For Ga3InAs4 (Cm) we set out to find the biaxial strain in the (100) plane at which its mean nearest-neighbour distance reaches 2.472 Å, within 0.001 Å, by calculation with PET-OMat-S+D3(BJ) in UPET 0.3.1. Our runs are restricted to -0.8, 0, +0.8 and +1.6 %, which means any answer must come from among these points.

Our starting point was 0 %, where the calculation gave 2.483 Å. The value obtained so far was too high, and since stretching a crystal usually moves its atoms apart, the search moved to -0.8 %, which gave 2.472 Å. This lies within the tolerance, so the search ended here after two runs.